This run series determines the pressure at which the lattice parameter c of AlB3AsN3 (P3m1) reaches 13.834 Å, within 0.040 Å. Each run is a PBE+D3(BJ) calculation in VASP. Runs are possible only at the following settings: 0, 1, 2 and 4 GPa.

At 0 GPa, the first run gives 14.288 Å. The value so far is too high. Since pressure usually shortens the lattice parameters, the next setting is taken from the side this points to. That setting is 1 GPa. It gives 14.023 Å. The last two results define a straight line. This line meets the target at about 1.7 GPa. The next run uses the nearest setting, 2 GPa, and gives 13.816 Å. The target of 13.834 Å is reached within the tolerance. The search stops after three runs.